Here the task is to find which pressure gives SrBi2O6 (P-31m) a lattice parameter a of 5.538 Å, within 0.003 Å, and PBEsol calculations in VASP do the work. What we have to work with is a fixed set of settings, namely 0, 2.5, 5 and 7.5 GPa.

First we try 2.5 GPa. That gives 5.556 Å. What we have so far is too high. Physics helps here: pressure usually shortens the lattice parameters. Following that, the next setting is 7.5 GPa, and it gives 5.522 Å. From the last two runs, a straight line suggests about 5.1 GPa. So 5 GPa is next, being the nearest we have, and it comes out at 5.537 Å. That is within the tolerance of the target, so the search stops here.